# Na3CuO3 (P4_2/mnm): finding the biaxial strain in the (110) plane that gives the wanted strain normal to the plane

At which biaxial strain in the (110) plane does the strain normal to the plane of Na3CuO3 (P4_2/mnm) reach 0.4 %, within 0.1 %? I answered this with PBEsol calculations in VASP. The only settings available for runs are -1.5, -0.75, +0.75 and +1.5 %.

The first run, at -1.5 %, gives 0.9 %. The result so far is too high. Since a crystal that is stretched in a plane usually gets thinner across it, I moved to -0.75 %, which gives 0.4 %. That is within the tolerance, so the search ends here.